The question is which of 9 crystals of space group R-3m has a minimum direct gap of 6.474 eV, to within 0.200 eV. We answer it with G0W0@PBEsol calculations in VASP, one candidate at a time. The structures come from a prior relaxation with PBE+D3(BJ). We list the known mean atomic mass of all candidates below.

<table>
<tr><th>candidate</th><th>mean atomic mass (u)</th></tr>
<tr><td>Sb2TeSe2</td><td>105.8</td></tr>
<tr><td>Bi2Se3</td><td>131.0</td></tr>
<tr><td>Bi2Te3</td><td>160.2</td></tr>
<tr><td>Sb2S3</td><td>67.9</td></tr>
<tr><td>MgI2</td><td>92.7</td></tr>
<tr><td>MgCl2</td><td>31.7</td></tr>
<tr><td>MgBr2</td><td>61.4</td></tr>
<tr><td>Bi2S3</td><td>102.8</td></tr>
<tr><td>ZnCl2</td><td>45.4</td></tr>
</table>

Earlier results for crystals of space group R-3m show that those with a higher mean atomic mass mostly have a smaller minimum direct gap, and this trend guides the choice among the candidates.

Starting with Sb2TeSe2, we find a minimum direct gap of 0.319 eV.

To bring the value up, we select MgCl2, whose mean atomic mass of 31.7 u is lower, and obtain 8.070 eV.

A linear estimate from the last two points suggests a mean atomic mass near 47.0 u. The closest remaining candidate is ZnCl2, at 45.4 u, giving 6.314 eV.

With this result, the search finds the crystal that matches the target of 6.474 eV.